## Looking among crystals of space group P-6m2 for a set elastic constant C11

Aim: among 10 crystals of space group P-6m2, find one with an elastic constant C11 of 93.4 GPa, within 10.0 GPa. Candidates are calculated one by one with SevenNet-0 in SevenNet 0.13.0.

From earlier calculations, the candidates have the following values of mean nearest-neighbour distance.

| candidate | mean nearest-neighbour distance (Å) |
|---|---|
| ScAlBi2O6 | 2.0644 |
| Zr3Hf | 3.1896 |
| Zr4AlGaC2 | 2.4877 |
| VMo2N3 | 2.1331 |
| Hf2V | 2.8287 |
| TiCu2Mo | 2.6716 |
| Sc4CdPb | 3.0100 |
| Sc4HgPb | 2.9929 |
| ZrHf3N4 | 2.2716 |
| Sc2AlBiO6 | 2.0564 |

In earlier results for crystals of space group P-6m2, the elastic constant C11 was mostly lower where the mean nearest-neighbour distance was larger. This rule, limited to crystals of space group P-6m2, informs the selection. The first candidate is Sc4CdPb, with an elastic constant C11 of 81.7 GPa. That is too low, so next comes a crystal with a smaller mean nearest-neighbour distance: Sc4HgPb, at 2.9929 Å. It gives 89.0 GPa. This is the crystal in question, and the search ends.